**Crystals that contain aluminium: screening for a given shear modulus**

This page records a search among 12 crystals that contain aluminium for a shear modulus of 19 GPa (tolerance 2 GPa). Calculations were done one by one with MACE-MPA-0 in MACE. The table below gives the formation energy of each candidate, taken from earlier calculations.

\begin{tabular}{lrr}
\hline
candidate & structure & formation energy (eV/atom) \\
\hline
Al2CoCu & P2/m & -0.19 \\
Al3Co & R-3m & -0.17 \\
AlGa & R-3m & 0.02 \\
AlCoNi & half-Heusler & 0.05 \\
Al4CoCu & C2/m & -0.22 \\
Al7Pt & Pmmm & -0.22 \\
Nb4AlCdC2 & P-6m2 & -0.46 \\
AlGaIn2Sb4 & Pmm2 & -0.14 \\
Al8Cu3Ir & C2 & -0.31 \\
Al3Ga4As7 & Cm & -0.41 \\
ZnAlCo & half-Heusler & -0.03 \\
ZnAlGa3CdO8 & Cm & -1.94 \\
\hline
\end{tabular}

In earlier results for crystals that contain aluminium, the shear modulus is mostly lower when the formation energy is higher. This trend guides the choice. For Al2CoCu, the first one I calculated, the shear modulus is 58 GPa. Too high. I moved to AlCoNi, whose formation energy is higher at 0.05 eV/atom, and got 18 GPa. This is the crystal I was looking for, so the search ends here.